Finding the biaxial strain in the (110) plane that gives CuPN2 (I-42d) a prescribed density

The question to be answered is at which biaxial strain in the (110) plane the density of CuPN2 (I-42d) reaches 5.396 g/cm³, within 0.010 g/cm³. It is answered by calculations with PBEsol in the unnamed plane-wave code. The settings at which a calculation may be performed are restricted to -2.4, -1.6, -0.8 and 0 %.

At -0.8 %, the calculation yields 5.428 g/cm³. The next setting is fixed by the observation that stretching a crystal usually lowers its density. As the present value is too high, the run is made at 0 %. It gives 5.375 g/cm³. The search is ended without success. Although 5.396 g/cm³ is bracketed by the results for -0.8 % and 0 %, both lie outside the tolerance. The best available setting is 0 %, with 5.375 g/cm³, while interpolation suggests that the target would be reached at about -0.32 %.